Search for the biaxial strain in its plane that gives BiSbTe2Se (single layer) a target maximum zone-centre phonon frequency without LO shift

At which biaxial strain in its plane does BiSbTe2Se (single layer) have a maximum zone-centre phonon frequency without LO shift of 164.98 cm⁻¹? A deviation of up to 0.80 cm⁻¹ is accepted. The search uses PBE calculations run in VASP. Runs are possible only at the following settings: 0, +1, +2 and +4 %.

The search starts at 0 %. The result is 173.28 cm⁻¹. Run 1 used the outermost setting. The value was above the target. Settings past this end do not exist. The search therefore continues inward with +2 %. This run gives 165.01 cm⁻¹. The condition is fulfilled. No further runs are needed.